Among 10 crystals that contain zirconium, we seek one with a band gap of 2.60 eV to within 0.10 eV, calculating the band gap with LDA in GPAW for one candidate at a time. Structural relaxation was carried out beforehand at the PBEsol level.

The table below lists the previously known mean atomic mass of each candidate.

| candidate | structure | mean atomic mass (u) |
|---|---|---|
| ZrHfTiSiO8 | P2 | 39 |
| ZrWC | Fmmm | 96 |
| ZrSi2O6 | C222 | 27 |
| SrZrO3 | cubic perovskite | 45 |
| ZrAlNi | P-62m | 59 |
| ZrHfSi2Se2 | Imma | 81 |
| ZrTiGe2O6 | Pmm2 | 38 |
| Sr3Zr3In2N2 | P-4m2 | 79 |
| Zr2HfTiS8 | C222 | 55 |
| Zr3TiO8 | Pmm2 | 37 |

Earlier results for crystals that contain zirconium indicate that those with a higher mean atomic mass mostly have a smaller band gap, and this trend guides the choice of candidates. For the first candidate, ZrTiGe2O6, the calculated band gap is 1.50 eV. The result is below the target, so ZrSi2O6, with a lower mean atomic mass of 27 u, is calculated next and gives 4.82 eV. From a linear estimate through the last two points, the target should lie at a mean atomic mass of approximately 34 u. We therefore calculate Zr3TiO8 (37 u), the nearest remaining candidate, obtaining 2.65 eV. As this matches the target within the tolerance, the crystal sought has been found and the search terminates.